Task: find the biaxial strain in the (11-20) plane that brings the effective hole mass of Al2Ga3InN6 (P3m1) to 0.62 mₑ (tolerance 0.01 mₑ). Method: PBEsol, program: VASP. The calculations are restricted to the settings -1, 0, +1 and +2 %.

Starting at 0 % gives 0.70 mₑ. Since the value exceeds the target and one run gives no direction, the next run is at +1 %. The result is 0.66 mₑ.

The linear estimate from the last two runs is about +2.0 %. The next run is at the nearest setting, +2 %, and gives 0.62 mₑ. The tolerance is met, so no further run is needed.